# Determining the biaxial strain in the (0001) plane needed for a given volume per atom of NbVCN (R3m)

This section shows how the biaxial strain in the (0001) plane needed for a volume per atom of 9.84 Å³ in NbVCN (R3m) can be found by calculation. We accept a deviation of 0.01 Å³ and use MACE-MPA-0 in MACE. It should be kept in mind that runs are possible at -2.4, -1.6, -0.8 and 0 % and at no other settings.

The first run, at 0 %, gives 10.10 Å³. The value so far is too high. We know that stretching a crystal usually gives it more volume, so the next setting to try is -0.8 %. It gives 10.01 Å³. If we draw a straight line through the last two runs, it meets the target at roughly -2.31 %. We therefore take the nearest available setting, -2.4 %, and obtain 9.84 Å³. The result meets the target of 9.84 Å³ within the tolerance, and no further runs are needed.